Calculations with PBE in VASP were used to find, among 13 crystals of space group P-6m2 that contain oxygen, one whose density is 9.312 g/cm³, within 0.200 g/cm³. One candidate was calculated at a time. Known values of the mean atomic mass for all candidates are listed below.

| candidate | mean atomic mass (u) |
|---|---|
| Ta2Bi2O | 159.17 |
| Si5O | 26.07 |
| Zn2Ga2O3 | 45.46 |
| InCuO | 64.79 |
| In2Te2O | 100.17 |
| InO2 | 48.94 |
| InBiO | 113.27 |
| ZnBeTeO | 54.50 |
| CaAs2O5 | 33.74 |
| La2HfO2 | 97.66 |
| CaAl4O | 27.33 |
| Bi2Te2O3 | 103.02 |
| Hg2O | 139.06 |

For crystals of space group P-6m2 that contain oxygen, a higher mean atomic mass has been found in earlier results to go mostly with a higher density. The choice was guided by this. First, Si5O was calculated, with a result of 3.361 g/cm³. Too low a result was obtained, and the next candidate, InBiO, was picked for its higher mean atomic mass of 113.27 u. Its result is 8.442 g/cm³. By a linear estimate through the last two results, the target lies at a mean atomic mass of about 128.20 u. Among the remaining candidates, Hg2O is closest, at 139.06 u, and gave 9.421 g/cm³. This lies within the tolerance, and the search was stopped after three runs, with this crystal as the result.